Finding a crystal with a set effective electron mass among crystals of space group Pm

We searched 12 crystals of space group Pm for an effective electron mass of 0.65 mₑ within 0.01 mₑ, running r2SCAN in VASP on one candidate at a time. Each candidate's band gap, taken from earlier calculations, is given in the table.

\begin{tabular}{lr}
\hline
candidate & band gap (eV) \\
\hline
Cd6TeSe3S2 & 0.8 \\
GaInB2N4 & 1.0 \\
Al4Ga2As3P3 & 1.6 \\
AlGa2As3 & 1.3 \\
Ca2ZrSnO6 & 3.4 \\
LaLu2YO6 & 4.1 \\
K8SiSn3O12 & 3.0 \\
B12BiSb2As3P6 & 0.7 \\
Al3In2B3N8 & 2.4 \\
Zn2Cd2Se3S & 1.4 \\
Sc4AlIn3N8 & 1.6 \\
Al8Sb3As2P3 & 1.0 \\
\hline
\end{tabular}

In earlier results for crystals of space group Pm, the effective electron mass was mostly larger when the band gap was larger. The candidates were chosen with this in mind.

1. For the first candidate, K8SiSn3O12, the effective electron mass came out as 0.46 mₑ.
2. Since the result was too low, we chose LaLu2YO6, with a larger band gap of 4.1 eV. It gave 0.65 mₑ.

This was the crystal being looked for, and the search ended there.